## Finding the pressure that gives AlTl3 (P-6m2) a target lattice parameter c

Target: a lattice parameter c of 10.939 Å ± 0.010 Å for AlTl3 (P-6m2). The setting varied is pressure, and each run is a PBE calculation in GPAW 26.7.0. The available settings are limited to 0, 0.5, 1 and 2 GPa.

At 0 GPa, the starting point, the result is 11.000 Å.

It is known that pressure usually shortens the lattice parameters. As the value at this point was too high, 0.5 GPa was chosen next and returned 10.945 Å. The result falls within the tolerance, which completes the search.